## A screen of crystals that contain sodium for a chosen band gap

Among 10 crystals that contain sodium, we look for a band gap of 1.29 eV. A deviation of up to 0.10 eV is accepted. Candidates are calculated one by one with PBE+D4, using VASP. We already know the mean nearest-neighbour distance of every candidate from earlier calculations. Here they are.

\begin{tabular}{lr}
\hline
candidate & mean nearest-neighbour distance (Å) \\
\hline
Na6S2ClO8F (Fm-3m) & 1.861 \\
NaHF2 (R-3m) & 1.442 \\
NaSr3SbO6 (R-3c) & 2.196 \\
Na2S (antifluorite) & 2.818 \\
NaBr (rock salt) & 2.971 \\
NaAlTe2 (I4/mcm) & 2.836 \\
NaSr3BiO6 (R-3c) & 2.265 \\
NaAuO (Cmme) & 2.075 \\
Na6Te2ClO8F (Fm-3m) & 2.086 \\
NaLi2Sb (Heusler) & 2.931 \\
\hline
\end{tabular}

We use a trend from earlier results. In crystals that contain sodium, the band gap is mostly smaller when the mean nearest-neighbour distance is larger. For Na6Te2ClO8F, the first candidate, the band gap is 2.82 eV. The result is above the target. Next: a crystal with a larger mean nearest-neighbour distance, namely NaSr3SbO6 (2.196 Å). Result: 3.01 eV. NaSr3SbO6 breaks the rule of thumb. Its result moved away from the target. Clearly mean nearest-neighbour distance is not the only factor. We go on. Since the result is too high, we choose a crystal with a larger mean nearest-neighbour distance. This is Na2S, at 2.818 Å. Its result is 2.53 eV. Too high. We move to a larger mean nearest-neighbour distance and pick NaLi2Sb, whose mean nearest-neighbour distance is 2.931 Å. This gives 0.70 eV. A straight line through the last two results puts the target at a mean nearest-neighbour distance of about 2.895 Å. Of the remaining candidates, NaAlTe2 comes nearest (2.836 Å). It gives 1.23 eV. That matches the target. The search stops here.